Which biaxial strain in the (001) plane gives Ga7Sb3P4 (Cm) a density of 4.816 g/cm³, to within 0.010 g/cm³? We find out by calculating with PET-MAD-S 1.6 in UPET 0.3.1. The settings we can actually compute are -1.5, -0.75, 0, +0.75 and +1.5 %, and that is the full list.

Running first at 0 %, we get 4.914 g/cm³.

Right now we are too high. Here the physics helps: stretching a crystal usually lowers its density. That points us to +1.5 %, which gives 4.816 g/cm³. We are within the tolerance now, so we can stop. In total it takes two runs.